How the pressure sets the maximum atomic spin moment of HfV (WC type)

Our aim is a maximum atomic spin moment of 0.748 μB for HfV (WC type), within 0.040 μB, by choosing the pressure. We find the right setting through LDA (VWN) calculations done with FLEUR MaX-R8.1. Before these calculations, the structures were relaxed with a different method, PBEsol. For this question, results are available only for 0, 5, 10 and 20 GPa.

The first run, at 0 GPa, gives 0.870 μB. Too high at the first, end-of-range setting. That leaves settings on one side only. The next, 5 GPa, gives 0.770 μB. Since this falls within the tolerance, the search ends after two runs.